Finding the pressure that gives TiAlCu2 (Heusler) the wanted lattice parameter a

At what pressure does the lattice parameter a of TiAlCu2 (Heusler) come to 5.784 Å, within 0.009 Å? This is settled by calculations with VASP 6.6.1 using PBEsol. Calculations are available only at 0, 4, 8 and 16 GPa, so the answer has to be drawn from these settings.

Starting at 0 GPa, one obtains 5.960 Å. The result so far was too high, and since pressure usually shortens the lattice parameters, the next run used 8 GPa, which gave 5.865 Å. A straight line through the last two runs reaches the target at about 14.8 GPa, and the nearest available setting, 16 GPa, gives 5.786 Å. The result is therefore close enough to the target, and the search concluded after three runs.